Calculations with LDA, carried out in VASP, are used to find the share of Si replaced by Sn that brings the volume per atom of SiC (zinc blende) to 10.234 Å³, within 0.300 Å³. Calculations are available only at the following settings: 0, 25, 50, 75 and 100 %.

The first run, at 25 %, gives 11.401 Å³. The result exceeds the target. To find the direction, a second run follows at 75 % and yields 14.076 Å³. On a straight line through the previous two results the target falls at about 3 %. Running at 0 %, the nearest setting, gives 10.218 Å³. With that, the result lies within the tolerance, and the search stops after three runs.

Listed in order of execution, the runs are as follows.

| share replaced (%) | volume per atom (Å³) |
|---|---|
| 25 | 11.401 |
| 75 | 14.076 |
| 0 | 10.218 |